At which biaxial strain in the (0001) plane does the density of WMoSe4 (P-6m2) reach 7.784 g/cm³, within 0.030 g/cm³? We answer this with calculations using PBE+D3(BJ) in GPAW 26.7.0. The available settings are 0, +1.5, +3 and +4.5 %, and runs can only be done at these values.

At +3 %, the first calculation gives 7.962 g/cm³. Our result is too high, so we need to move the setting. We know that stretching a crystal usually lowers its density. That points us to +4.5 %, which gives 7.778 g/cm³.

Good, that lies within the tolerance of the target value. The search ends here. An interpolation between the runs puts the exact value of 7.784 g/cm³ at about +4.45 %.